In this search, the setting that changes is the biaxial strain in the (110) plane, and the goal is an in-plane stress of -1.0 GPa for KNaNiF4 (I4mm), within 0.2 GPa. All runs use PET-OMat-S+D3(BJ) in UPET. Only the following settings can be computed: -2, -1, +1 and +2 %.

A first calculation at +2 % yields 1.7 GPa. The value so far is too high. Since more stretching needs more tensile stress, the next setting to try is +1 %, on the side this points to. It gives 0.9 GPa. Drawing a straight line through the two most recent results points to about -1.4 %. We take the closest setting, -1 %, and get -1.0 GPa. With this, the target of -1.0 GPa is met within the tolerance, and no further runs are needed.